Calculations with r2SCAN, done in VASP 6.6.1, are used to find the biaxial strain in the (100) plane at which the Fermi velocity of HfTiCN (P4/mmm) comes to 7.014 ×10⁵ m/s, within a tolerance of 0.010 ×10⁵ m/s. For reference, the available settings are -2.4, -1.6, -0.8 and 0 %, and no others.

The search starts at −1.6 %, with a result of 6.941 ×10⁵ m/s. That lies too low. To see how the value responds, a second run follows at −0.8 %, giving 6.846 ×10⁵ m/s. A linear estimate based on the two most recent runs points to about −2.21 %. Running at the nearest setting, −2.4 %, gives 7.011 ×10⁵ m/s. With this, the target of 7.014 ×10⁵ m/s is reached within the tolerance, and no further runs are needed.